Minimum direct gap search among crystals that contain germanium

Candidates: 10 crystals that contain germanium. Target minimum direct gap 2.255 eV ± 0.070 eV. One calculation per candidate, r2SCAN, VASP 6.6.1. Structures relaxed beforehand with rev-vdW-DF2.

Table of candidates with mean atomic mass, known in advance:

```
candidate   structure  mean atomic mass (u)
Ge2SnTeSe2       P3m1                 91.59
MgGeO2             Cm                 32.23
Sc2Ge2Te5       P-3m1                 97.02
ScGeSb3Te7       P3m1                114.67
Ge8Te3Se4S         Pm                 81.99
Ge4Se3S        Pmc2_1                 69.94
Ge2As2Te5       P-3m1                103.68
ZnGe2SnO4        I4mm                 49.17
GeSnO2           P4mm                 55.83
GeBiSbTe4          Pm                130.54
```

For crystals that contain germanium, earlier results give a trend: where the mean atomic mass is higher, the minimum direct gap is mostly smaller. The choice of candidates follows this. Start with Ge4Se3S: 1.183 eV. To bring the result up, MgGeO2 is calculated next, with a lower mean atomic mass of 32.23 u. It gives 2.287 eV. This is the crystal sought. Search closed.